Search over pressure for LiAlO2 (R-3m), target minimum direct gap 7.6 eV within 0.1 eV, using r2SCAN+D3(BJ) in GPAW. Only 0, 3, 6 and 12 GPa are available as settings.

Run 1, at 3 GPa, gives 7.8 eV.

The result is too high. To find the direction, a run at 0 GPa follows: 7.6 eV.

That meets the target of 7.6 eV within tolerance after two runs. Search complete.